One of 10 crystals of space group I-4 is to be identified whose band gap comes to 2.1 eV, within 0.1 eV. The candidates are calculated in turn with r2SCAN in GPAW 26.7.0. The mean nearest-neighbour distance of each candidate is known from earlier calculations and is listed in the following table.

| candidate | mean nearest-neighbour distance (Å) |
|---|---|
| GaAuHg2Te4 | 2.71 |
| ZnIn2Te4 | 2.70 |
| NaLiGa2Te4 | 2.70 |
| AlGaAg2Te4 | 2.67 |
| ZnIn2S4 | 2.38 |
| ZnBeGaCuS4 | 2.20 |
| Al5AsP4 | 2.38 |
| Cu2HgSnSe4 | 2.47 |
| ZnIn2Se4 | 2.51 |
| HfZnCu2S4 | 2.33 |

In earlier results for crystals of space group I-4, the mean nearest-neighbour distance and the band gap mostly move in opposite directions, a larger mean nearest-neighbour distance corresponding to a smaller band gap. This trend directs the search.

The first calculation, for ZnIn2Se4, yields a band gap of 1.5 eV.

Too low a result calls for a smaller mean nearest-neighbour distance. The candidate ZnIn2S4, at 2.38 Å, gives 2.1 eV.

Since this crystal matches the target of 2.1 eV, the search concludes with it.